**Finding the strain along [111] under uniaxial stress at which BaTiO3 (cubic perovskite) has a given density**

We want the density of BaTiO3 (cubic perovskite) to be 6.007 g/cm³, within 0.005 g/cm³. The question is which strain along [111] under uniaxial stress gives this. Calculations with PET-MAD-S 1.6 in UPET 0.3.1 answer it. The allowed settings are -1, 0, +1 and +2 %. We cannot run a calculation at any other setting.

First, a run at 0 %. This gives 6.078 g/cm³.

The value so far is too high. We know that stretching a crystal usually lowers its density. So the next setting is +2 %, on the side this points to. It gives 6.006 g/cm³. This is within the tolerance, so the search ends.